## Biaxial strain in the (0001) plane and the in-plane stress of VBO3 (R-3c)

This section asks one question. What biaxial strain in the (0001) plane gives VBO3 (R-3c) an in-plane stress of 2.3 GPa, within 0.4 GPa? Runs with PBE in VASP 6.6.1 settle it. Only the settings -1, -0.5, +0.5 and +1 % are available for runs.

The first run, at −0.5 %, gives −2.0 GPa. The current result is too low. Because more stretching needs more tensile stress, the search turned to +0.5 %, which gave 2.0 GPa. This meets the target of 2.3 GPa within the tolerance. The search ends after two runs.